Target: a minimum direct gap of 1.04 eV for Sc2TeSe2 (single layer), within 0.01 eV. Setting varied: biaxial strain in its plane. Method: PBE in VASP. Values are available at -1.5, -0.75, 0, +0.75 and +1.5 %. Other settings have no entries.

We start at +1.5 %. This gives 1.16 eV. The first result, from an end setting, was too high. Settings on one side are all that is left. We try 0 % next. The result is 1.10 eV. A straight line through the last two runs reaches the target at about -1.50 %. The nearest available setting is -1.5 %. It gives 1.04 eV. The result is within the tolerance, so no further run is needed.